One candidate at a time, the mean nearest-neighbour distance of 16 crystals of space group Imm2 is calculated with RPBE in SIESTA 5.4.2 until one comes to 2.140 Å, within 0.030 Å.

The following table gives the known mean atomic mass of every candidate.

| candidate | mean atomic mass (u) |
|---|---|
| Zr3HfTiN5 | 57.0 |
| PdPtBr8 | 94.1 |
| Si3Sn | 50.7 |
| VWN2 | 65.7 |
| YAlGaN3 | 37.9 |
| Si3Ge | 39.2 |
| TaNbP2 | 84.0 |
| In3AsP2 | 80.2 |
| TiNbMo2 | 83.2 |
| SiC | 20.0 |
| HfTi2SnO8 | 43.4 |
| TaNbN2 | 75.5 |
| Si2C | 22.7 |
| Nb2AsP | 72.9 |
| In3As2P | 87.5 |
| Al3Sb2As | 66.6 |

For crystals of space group Imm2, previous results link a higher mean atomic mass to a larger mean nearest-neighbour distance in most cases, which informs the next choice.

For Si3Ge, the first candidate, the mean nearest-neighbour distance comes out as 2.401 Å.

The result exceeds the target. Next is a crystal with a lower mean atomic mass, SiC (20.0 u), which gives 1.872 Å.

Linear estimate: mean atomic mass about 29.7 u. Nearest remaining candidate: Si2C, at 22.7 u. Result: 2.000 Å.

Too low. The next choice is YAlGaN3, whose mean atomic mass is higher at 37.9 u. It yields 2.120 Å.

The target value 2.140 Å is met by this crystal, and the search stops.